### Finding the pressure that gives Al5W (P6_322) the wanted shortest interatomic distance

This part concerns Al5W (P6_322). Using PBEsol calculations in the unnamed plane-wave code, I search for the pressure at which its shortest interatomic distance is 2.746 Å, give or take 0.002 Å. My runs are restricted to -2, -1, 0, 0.3, 0.7, 1.5, 3, 5, 7.5 and 10 GPa.

At 0.7 GPa I get 2.729 Å. The value so far was too low. Since pressure usually brings the atoms closer together, I moved to -2 GPa, on the side this points to, and obtained 2.746 Å. This meets the target within the tolerance, so I concluded the search after two runs.